We looked for the biaxial strain in the (001) plane at which the mean nearest-neighbour distance of AlCl3 (C2/m) comes to 2.334 Å, give or take 0.002 Å. All runs were done with PET-MAD-S 1.6+D3(BJ) in UPET. Runs exist for -2.4, -1.2, 0, +1.2 and +2.4 % and for no other settings.

At +2.4 %, the first result is 2.342 Å. The value so far is too high. Since stretching a crystal usually moves its atoms apart, the next setting to try is 0 %, which gives 2.324 Å.

The last two points, joined by a straight line, hit the target at about +1.3 %. At +1.2 %, the nearest setting on offer, the result is 2.333 Å. That is within the tolerance, so the search stops here.